Which of 15 crystals of space group R32 has a density of 11.42 g/cm³, within 0.30 g/cm³? To answer this, we run PET-OMAD-S calculations in UPET, one candidate at a time. We already know the mean atomic mass of all candidates, as the following table shows.

| candidate | mean atomic mass (u) |
|---|---|
| Sr5Mg | 77.07 |
| AlGaO3 | 28.94 |
| RbBe2BO3F2 | 22.26 |
| Ag5Sn | 109.68 |
| Au5Sn | 183.93 |
| LaSc2BO6 | 33.56 |
| Nb3Al2W3 | 110.53 |
| Ta3Nb3Al2 | 109.44 |
| Mg6As2PBr3 | 47.20 |
| BaAl2PbO6 | 49.45 |
| Cu5Sn | 72.74 |
| AlInS3 | 47.60 |
| Mo3P2C | 60.30 |
| CO2 | 14.67 |
| Nb3Al2Mo3 | 77.57 |

To choose the next candidate, I rely on earlier results for crystals of space group R32: those with a higher mean atomic mass mostly have a higher density.

We start with AlInS3, whose density comes out at 4.06 g/cm³.

Since the last value is too low, the next candidate is Nb3Al2W3, with a higher mean atomic mass of 110.53 u. We obtain 11.43 g/cm³.

The search stops here, after two runs, because this crystal meets the target closely enough.